# Search over pressure for a target minimum direct gap of ZnO (wurtzite)

Calculations with PBE in CP2K are used to find the pressure at which the minimum direct gap of ZnO (wurtzite) comes to 0.75 eV, within 0.01 eV. The runs are limited to 0, 2.5, 5 and 7.5 GPa, and no other settings can be calculated.

A first run was made at 0 GPa, giving 0.69 eV. As the value from the first run, made at the edge of the available settings, was too low, only settings on one side are left to be considered. The run with 2.5 GPa gives 0.72 eV. A linear estimate from the last two runs places the target near 5.0 GPa. The closest available setting is 5 GPa, where 0.75 eV was obtained. As the target is reached within the tolerance, the search is stopped. Three runs were made in all.